This exercise looks for a basal-plane phonon-limited resistivity at 300 K of 16.19 μΩ cm, within 0.90 μΩ cm, among 10 crystals that contain carbon. Candidates are run one after the other with r2SCAN in the unnamed code. The following table gives the Fermi velocity of the candidates, taken from earlier calculations.

| candidate | structure | mean Fermi velocity (×10⁵ m/s) |
|---|---|---|
| ZrWC2 | P-6m2 | 3.064 |
| TiNbC2 | P-3m1 | 5.216 |
| ZrHfCN | P4/mmm | 9.035 |
| Ti2CN | P-6m2 | 4.608 |
| Hf2C | R-3m | 3.881 |
| TiVCN | R3m | 4.340 |
| TiTaC2 | R3m | 5.242 |
| ZrTiCN | R3m | 6.766 |
| TiTaC2 | R-3m | 7.136 |
| W2SiC | P-6m2 | 5.147 |

For crystals that contain carbon, earlier results link a higher Fermi velocity to a lower basal-plane phonon-limited resistivity at 300 K in most cases. The choice of candidates follows this rule.

The search begins with Ti2CN, which gives 39.65 μΩ cm. The result exceeds the target. We pick a crystal with a higher Fermi velocity, ZrHfCN at 9.035 ×10⁵ m/s, and obtain 14.39 μΩ cm. Since the value is below the target, the next choice is TiTaC2 (R-3m), whose Fermi velocity is lower at 7.136 ×10⁵ m/s. The result is 16.01 μΩ cm. This crystal is the one that was looked for, and the search ends.